Dependence of the density of Ga3AlN4 (Cm) on biaxial strain in the (001) plane, with a search for a set value

The question addressed here is at which biaxial strain in the (001) plane the density of Ga3AlN4 (Cm) equals 5.254 g/cm³ to within 0.010 g/cm³. Calculations with PET-OMat-S in UPET 0.3.1 are used to answer it. The available runs are restricted to the settings -1, 0, +1 and +2 %.

A first calculation at 0 % gives 5.288 g/cm³. The last value was too high. Because stretching a crystal usually lowers its density, the search continued at +1 %, where the value is 5.217 g/cm³. No available setting reproduces the target of 5.254 g/cm³ within the tolerance. It lies between the results for the neighbouring settings 0 % and +1 %, of which 0 % is closer, with 5.288 g/cm³. Linear interpolation between the two gives about +0.5 %.